Tuning the density of states near the Fermi level of PtRh (P4/mmm) by thickness of a film with (101) faces

Which thickness of a film with (101) faces gives PtRh (P4/mmm) a density of states near the Fermi level of 1.873 states/eV per atom, to within 0.010 states/eV per atom? Calculations with r2SCAN+SOC in the unnamed code are used to find out. Structural relaxation was carried out separately, with PBE, prior to these calculations. Consider only 6.8, 11.3, 15.8 and 20.3 Å, since runs at any other setting are not possible here.

A first calculation at 20.3 Å gives 1.669 states/eV per atom. The first value is too low, and it was obtained at an end of the range. Only one direction is left. Setting 15.8 Å gives 1.685 states/eV per atom. The last step went the right way but not far enough. The next run is at 11.3 Å, further on, and gives 1.690 states/eV per atom. The change was in the right direction but insufficient. Continuing to 6.8 Å gives 1.870 states/eV per atom. Since this agrees with the target 1.873 states/eV per atom within the tolerance, the search stops here.